### Finding the strain along [001] under uniaxial stress that gives AlGa3O6 (Cm) a set band gap

Task: find the strain along [001] under uniaxial stress at which AlGa3O6 (Cm) has a band gap of 2.489 eV ± 0.005 eV, using PBE in Quantum ESPRESSO 7.5. Only -0.75, 0, +0.75 and +1.5 % are available as settings for the runs.

We start at 0 % and obtain 2.521 eV. The value is too high, and with only one run the direction is open, so a second run is made at -0.75 %. Result: 2.552 eV. A straight line through the last two results points to roughly +0.77 %. We take +0.75 %, the nearest setting available, and get 2.489 eV. That meets the target 2.489 eV within the tolerance. Search complete after three runs.